# Determination of the share of Na replaced by Rb at which NaO3 (I4/mcm) attains a specified mean nearest-neighbour distance

For NaO3 (I4/mcm), runs with SevenNet-l3i5 in SevenNet 0.13.0 were used to locate the share of Na replaced by Rb that gives a mean nearest-neighbour distance of 1.675 Å ± 0.006 Å. The search is restricted to the computed settings, namely 0, 25, 50, 75 and 100 %.

The run at 100 %, the first of the series, gives 1.790 Å.

A value that is too high at the outermost setting leaves only one direction open. This was the outcome of the first run, and the search continued with 50 %, which gave 1.713 Å.

A linear estimate from the last two results places the target near 25 %. The closest setting, 25 %, gives 1.688 Å.

The last step moved in the right direction but not far enough. The next run, at 0 %, gives 1.674 Å.

The result is close enough to 1.675 Å, so no further runs are needed. The search took four runs.